Among 9 films with (010) faces that contain sulfur, one with a minimum direct gap of 2.5 eV is sought. The tolerance is 0.1 eV. Calculations use LDA in VASP and cover one candidate per run. For each candidate, the mean nearest-neighbour distance was calculated earlier. The table below collects these values.

| candidate | crystal structure | film | mean nearest-neighbour distance (Å) |
|---|---|---|---|
| ZnCdHgS3(010) | Imm2 | 4.0 Å | 2.3311 |
| HfSnS3(010) | Pnma | 3.7 Å | 2.4004 |
| MgZn2SeS2(010) | – | 12 Å, Se at the surface | 2.3143 |
| Na2SO4(010) | Fddd | 7.1 Å | 1.6966 |
| MgZn2S3(010) | Cm | 17.2 Å | 2.2981 |
| BiSb3Te4S2(010) | Cm | 8.3 Å | 2.6670 |
| MgZn2TeS2(010) | – | 12 Å, Te at the surface | 2.3425 |
| Sb4Te3S3(010) | C2/m | 8.2 Å | 2.5749 |
| K2PtS2(010) | Immm | 6.9 Å | 2.5783 |

The choice of candidates relies on earlier results for films with (010) faces that contain sulfur. There, the minimum direct gap mostly falls as the mean nearest-neighbour distance rises. Those with a larger mean nearest-neighbour distance mostly have a smaller minimum direct gap. Sb4Te3S3(010) is calculated first. It gives 0.8 eV. Too low. The next pick is MgZn2S3(010), whose mean nearest-neighbour distance is smaller, at 2.2981 Å. It gives 2.5 eV. The condition is fulfilled by this crystal. No further candidates are examined.